Here we look for the share of Si replaced by Sn at which the lattice parameter a of MgSiN2 (P3m1) equals 3.23 Å, within 0.02 Å, based on PET-OMAD-S+D3(BJ) calculations in UPET. Runs are available only at the following settings: 0, 25, 50, 75 and 100 %.

The search starts at 75 %, which gives 3.32 Å.
The value is above the target, and a single run cannot tell the direction. A second run at 100 % gives 3.40 Å.
Drawing a straight line through the last two results puts the target near 47 %. The closest setting on offer is 50 %, and it gives 3.23 Å.
That is within the tolerance, so the search ends here.